Among 11 films with (100) faces, one with an ionisation energy of 6.11 eV, within 0.10 eV, is sought. Calculations use PBEsol in GPAW 26.7.0, one candidate per run. The table lists the band gap of every candidate, taken from earlier calculations.

| candidate | crystal structure | film | band gap (eV) |
|---|---|---|---|
| GaInTe5(100) | I-4 | 11.9 Å | 0.971 |
| HgSO4(100) | Pmn2_1 | 6.6 Å | 1.912 |
| Al2B3N5(100) | C2 | 12.5 Å | 3.500 |
| In3SbAsP(100) | Imm2 | 4.4 Å | 0.988 |
| HfTiO4(100) | P2_1 | 4.9 Å | 2.724 |
| ZrHfSe4(100) | I-4m2 | 10.5 Å | 0.466 |
| YSc2InN4(100) | I-4m2 | 6.9 Å | 0.880 |
| Al3As2P(100) | I-4m2 | 7.9 Å | 1.076 |
| Ca3H2I4(100) | I4/mmm | 17.9 Å | 2.548 |
| K2MgCl4(100) | I4/mmm | 7.4 Å | 4.239 |
| CsInSe3(100) | P2_1/c | 8.0 Å | 1.748 |

Earlier results for films with (100) faces show that those with a larger band gap mostly have a higher ionisation energy. This guides the choice of the next candidate. Candidate one, ZrHfSe4(100), yields 5.78 eV. To raise the value, YSc2InN4(100) (band gap 0.880 eV, so larger) is tried: 3.77 eV. The result for YSc2InN4(100) moved away from the target, against the rule of thumb. Band gap is not the only factor. To raise the value, Al2B3N5(100) (band gap 3.500 eV, so larger) is tried: 5.67 eV. Linear estimate: band gap near 4.107 eV. The nearest remaining candidate, K2MgCl4(100) at 4.239 eV, gives 6.04 eV. K2MgCl4(100) gives 6.04 eV, which meets 6.11 eV. Total: four runs.